# InSb (Pmna): finding the right strain along [001] under uniaxial stress for a target volume per atom

This search looks for the strain along [001] under uniaxial stress that brings the volume per atom of InSb (Pmna) to 28.392 Å³ (tolerance 0.040 Å³). Calculations use r2SCAN in the unnamed plane-wave code. The available settings are limited to -3, -1.5, 0, +1.5 and +3 %, and the answer must be sought among these.

Starting point +3 %, result 28.536 Å³. +1.5 % is the next setting to try, since the current value is too high and stretching a crystal usually gives it more volume. It comes out at 28.409 Å³. This falls within the tolerance of the target, and the search ends after two runs.